Target band gap in crystals of space group Pa-3: a candidate search

The search is for a crystal among 8 crystals of space group Pa-3 whose band gap is 1.206 eV within 0.100 eV. Calculations with AM05 in Quantum ESPRESSO 7.5 are done for one candidate at a time. All structures were relaxed with r2SCAN before these calculations were carried out. For each candidate, the mean atomic mass is already available:

\begin{tabular}{lr}
\hline
candidate & mean atomic mass (u) \\
\hline
MgO2 & 19 \\
ZnO2 & 32 \\
NiS2 & 41 \\
CdO2 & 48 \\
CoS2 & 41 \\
BaO2 & 56 \\
RhTe2 & 119 \\
IrTe2 & 149 \\
\hline
\end{tabular}

For crystals of space group Pa-3, earlier results show that a higher mean atomic mass mostly goes with a smaller band gap. This was used to guide the choice.

A first calculation for ZnO2 yields 2.131 eV.

This is too high, so a crystal with a higher mean atomic mass is taken next: CdO2, with a mean atomic mass of 48 u. It gives 1.228 eV.

This crystal meets the tolerance and is the one that was looked for.